The goal is a volume per atom of 15.162 Å³ for Cu8SbAs3 (Amm2), within 0.010 Å³. We vary the biaxial strain in the (010) plane and calculate with PBE in VASP. Calculations are available only at -1, -0.5, 0, +0.5 and +1 %.

A first run at +0.5 % yields 15.104 Å³. So far the value is too low. The next setting is +1 %, chosen because stretching a crystal usually gives it more volume. It gives 15.165 Å³. This is within the tolerance of the target, so the search stops. An interpolation between the runs places exactly 15.162 Å³ at about +0.975 %.